The biaxial strain in the (0001) plane is varied until the maximum atomic spin moment of Al7Co2Ni2Cu4 (P3m1) comes to 1.363 μB, within 0.007 μB. The runs use PBE in GPAW 26.7.0. Runs can only be done at -3.6, -2.4, -1.2 and 0 %.

A first run at 0 % gives 1.500 μB. The result of the first run, taken at an end of the available settings, is too high. This leaves the settings on one side only. With −2.4 %, the calculation gives 1.404 μB.

By a linear estimate from the last two runs, the target lies at about −3.4 %. The next run uses the nearest setting, −3.6 %, and gives 1.362 μB. This is within the tolerance. The search is complete.

The runs above are gathered in one table, in the order of calculation.

```
strain (%)  max. spin moment of an atom (μB)
0                                      1.500
−2.4                                   1.404
−3.6                                   1.362
```